### Locating the wanted formation energy among crystals that contain tungsten

The search covers 15 crystals that contain tungsten and looks for a formation energy of -0.87 eV/atom within 0.10 eV/atom. Each candidate is calculated in turn with PBEsol in Quantum ESPRESSO 7.5.

Each candidate's mean nearest-neighbour distance, as obtained in earlier calculations, is given here.

| candidate | mean nearest-neighbour distance (Å) |
|---|---|
| TaW2Mo (P4/mmm) | 2.7476 |
| TiTaW2 (P4/mmm) | 2.7513 |
| Ba2WMoO8 (I-4) | 1.9406 |
| MgWO4 (P2/c) | 1.8724 |
| HfWN2 (C2/m) | 2.1988 |
| Ta3WMo2N6 (P3) | 2.0487 |
| W2Mo5 (C2/m) | 2.7110 |
| CrWO4 (P-42_1m) | 1.9160 |
| Co2WMo (Cmmm) | 2.6038 |
| Nb2W (I4/mmm) | 2.7715 |
| TiWN (Pmn2_1) | 2.0580 |
| WMo (R-3m) | 2.6961 |
| Ir2RuW (Pmm2) | 2.6825 |
| TiWCN (Cm) | 2.1019 |
| ReWO6 (P4/mmm) | 1.8761 |

Within crystals that contain tungsten, candidates with a larger mean nearest-neighbour distance have mostly shown a higher formation energy in earlier results, which directs the selection. Run 1: CrWO4, giving -2.08 eV/atom. Next, with a larger mean nearest-neighbour distance: Co2WMo (2.6038 Å), giving 0.02 eV/atom. To lower the result, TiWCN is tried, with a smaller mean nearest-neighbour distance of 2.1019 Å. It gives -0.79 eV/atom. This crystal is the one sought, and the search ends.